**Ga2SeS2 (Imm2): adjusting biaxial strain in the (100) plane to reach a given mean nearest-neighbour distance**

At what biaxial strain in the (100) plane does the mean nearest-neighbour distance of Ga2SeS2 (Imm2) reach 2.373 Å, within 0.001 Å? We answer this with PBE calculations in GPAW 26.7.0. Calculations can only be run at the following settings: -1.2, 0, +1.2 and +2.4 %.

A first calculation at 0 % yields 2.365 Å. Because stretching a crystal usually moves its atoms apart, a result that is too low calls for a move towards +1.2 %. That run gives 2.370 Å. Drawing a straight line through the last two results suggests about +1.9 %. The nearest setting we can use is +2.4 %, giving 2.373 Å. That is within the tolerance of the target, so the search stops here.